### Finding the biaxial strain in the (010) plane at which Sn8Te3Se3S2 (Pmm2) reaches a target volume per atom

The volume per atom of Sn8Te3Se3S2 (Pmm2) depends on the biaxial strain in the (010) plane. Using PBE in VASP 6.6.1, we search for the setting that brings it to 30.25 Å³, within 0.08 Å³. The setup permits calculations at -2, -1, 0, +1 and +2 %, and no other values can be chosen.

Starting at 0 %, the value comes out as 29.69 Å³. The value obtained so far is too low. Since stretching a crystal usually gives it more volume, the next run uses +1 %, which gives 30.09 Å³. The result approached the target but did not reach it. The next run, at +2 %, gives 30.50 Å³. The settings +1 % and +2 % are neighbours, and the target of 30.25 Å³ lies between their results, but neither result is within the tolerance. The closer of the two is +1 %, with 30.09 Å³. A straight line between the two results reaches the target at about +1.4 %.

A complete list of the runs, given in the order in which they were performed, appears in the table below.

<table>
<tr><th>strain (%)</th><th>volume per atom (Å³)</th></tr>
<tr><td>0</td><td>29.69</td></tr>
<tr><td>1</td><td>30.09</td></tr>
<tr><td>2</td><td>30.50</td></tr>
</table>